Target: an effective electron mass of 0.14 mₑ, within 0.01 mₑ, among 16 crystals that contain silicon. Calculations are optB88-vdW in CP2K 2026.2, one candidate per run. The band gap for every candidate is known from previous runs. Here they are:

```json
[
  {"candidate": "Si3GeO8", "structure": "P2/m", "band gap (eV)": 3.463},
  {"candidate": "Mg3ZnSi4N8", "structure": "P1", "band gap (eV)": 3.633},
  {"candidate": "Si3Sn2C5", "structure": "P3m1", "band gap (eV)": 1.256},
  {"candidate": "Si2PbN4", "structure": "P2_1/m", "band gap (eV)": 0.904},
  {"candidate": "SnSiO4", "structure": "I4_1/a", "band gap (eV)": 1.696},
  {"candidate": "SiSeS", "structure": "P3m1", "band gap (eV)": 0.712},
  {"candidate": "Si2GeSnO8", "structure": "Imm2", "band gap (eV)": 2.192},
  {"candidate": "Si4SnC5", "structure": "Cm", "band gap (eV)": 1.202},
  {"candidate": "Si2SnO6", "structure": "C222", "band gap (eV)": 3.279},
  {"candidate": "Lu2Si2O7", "structure": "C2/m", "band gap (eV)": 4.778},
  {"candidate": "Si7Ge4Sn3", "structure": "Cm", "band gap (eV)": 0.310},
  {"candidate": "SnSiO4", "structure": "Cc", "band gap (eV)": 3.120},
  {"candidate": "Si3Ge3N8", "structure": "P-6", "band gap (eV)": 3.035},
  {"candidate": "SiGe3SnPbN8", "structure": "Pm", "band gap (eV)": 0.703},
  {"candidate": "ZrSiGe3SnN8", "structure": "Pm", "band gap (eV)": 1.343},
  {"candidate": "Si3Pb2C5", "structure": "P3m1", "band gap (eV)": 0.864}
]
```

Among crystals that contain silicon, a larger band gap has mostly gone with a larger effective electron mass in earlier results, so I let that guide the choice. Starting with ZrSiGe3SnN8, I get an effective electron mass of 0.29 mₑ. Above target. Next candidate: Si7Ge4Sn3, band gap 0.310 eV, which is smaller. It gives 0.14 mₑ. Close enough to 0.14 mₑ. This is the one.